### Search among films that contain selenium by ionisation energy

This section searches 14 films that contain selenium for one with an ionisation energy of 4.851 eV, within 0.040 eV, calculating one candidate at a time with PBEsol in VASP 6.6.1.

The table below lists the mean nearest-neighbour distance of each candidate, taken from earlier calculations.

| candidate | crystal structure | film | mean nearest-neighbour distance (Å) |
|---|---|---|---|
| Bi3SbTe5Se(010) | Cm | 6.5 Å | 2.84 |
| Zn3Se2S(110) | – | 12 Å, S at the surface | 2.36 |
| K4SeC4S3N4(010) | – | 13 Å, Se at the surface | 1.72 |
| CdHgSeS(11-20) | R3m | 8.5 Å | 2.51 |
| Sb4Te3Se3(010) | C2/m | 4.2 Å | 2.64 |
| Gd2SeO2(11-20) | P-3m1 | 7.7 Å | 2.34 |
| Cd5Te4Se(11-20) | R3m | 4.5 Å | 2.69 |
| Hg3Te2Se(100) | I-4m2 | 4.5 Å | 2.67 |
| HgSe(10-10) | wurtzite | 7.5 Å | 2.59 |
| ZnHgSe2(11-20) | P3m1 | 4.1 Å | 2.42 |
| BaAg2SnSe4(010) | I222 | 7.4 Å | 2.62 |
| BaSeO3(010) | P2_1/m | 5.6 Å | 1.88 |
| MgCd2Se3(100) | I-4m2 | 4.3 Å | 2.54 |
| NaLiSb2Se4(010) | Cm | 14.3 Å | 2.63 |

In earlier results for films that contain selenium, those with a larger mean nearest-neighbour distance were mostly the ones with a lower ionisation energy. This is used to pick the next candidate.

A first calculation, for Zn3Se2S(110), yields an ionisation energy of 5.714 eV. Since the result is too high, the next candidate has a larger mean nearest-neighbour distance. Bi3SbTe5Se(010), with 2.84 Å, gives 4.854 eV. With this crystal found, the search is complete after two runs.